We determine the biaxial strain in the (0001) plane at which the maximum atomic spin moment of CrB2 (P6/mmm) reaches 0.34 μB within 0.02 μB, using PBEsol+SOC calculations in VASP. Crystal structures were relaxed beforehand with PBEsol. Runs are available at -1.5, 0, +1.5 and +3 % and at no intermediate values.

We start at +3 % and obtain 0.28 μB.

Here the first setting, taken from one end of the range, gave too low a result. Consequently, the search moves to 0 %, which gives 0.65 μB.

The target lies between the results at 0 % and +3 %, so +1.5 % is tried next. It gives 0.34 μB.

This meets the target: at +1.5 %, the value is 0.34 μB, after three runs.